The goal is a minimum direct gap of 3.5 eV, with a tolerance of 0.2 eV, among 15 crystals that contain lithium. We work through them one by one with PBE+D3 calculations in CP2K. From earlier calculations, we already know the volume per atom of each candidate:

<table>
<tr><th>candidate</th><th>volume per atom (Å³)</th></tr>
<tr><td>LiAlO2 (R-3m)</td><td>7.98</td></tr>
<tr><td>LiIn2AgTe4 (I-4)</td><td>33.13</td></tr>
<tr><td>Li2HgSiTe4 (I-42m)</td><td>29.84</td></tr>
<tr><td>LiHO (P4/nmm)</td><td>8.43</td></tr>
<tr><td>LiBr (rock salt)</td><td>20.04</td></tr>
<tr><td>LiAgBrCl (P4/mmm)</td><td>21.26</td></tr>
<tr><td>Li2O (antifluorite)</td><td>7.97</td></tr>
<tr><td>LiAgH2 (R-3m)</td><td>10.27</td></tr>
<tr><td>CaLi4Se2I2 (P4/mmm)</td><td>26.04</td></tr>
<tr><td>LiCuS (P6_3/mmc)</td><td>14.37</td></tr>
<tr><td>LiAgF2 (R-3m)</td><td>12.20</td></tr>
<tr><td>LiSbSe2 (R-3m)</td><td>23.11</td></tr>
<tr><td>Li2Mg2Pb2O5 (P-3m1)</td><td>12.20</td></tr>
<tr><td>RbLiSO (P3m1)</td><td>23.16</td></tr>
<tr><td>LiHS (Ama2)</td><td>15.25</td></tr>
</table>

The choice is guided by earlier results for crystals that contain lithium, in which a larger volume per atom mostly came with a smaller minimum direct gap.

1. Let's begin with CaLi4Se2I2. Its minimum direct gap is 2.5 eV.
2. The result is below the target, so we pick a crystal with a smaller volume per atom, namely LiAgBrCl at 21.26 Å³, and get 3.3 eV.

That is within the tolerance, so this crystal is the one we were looking for, found after two runs.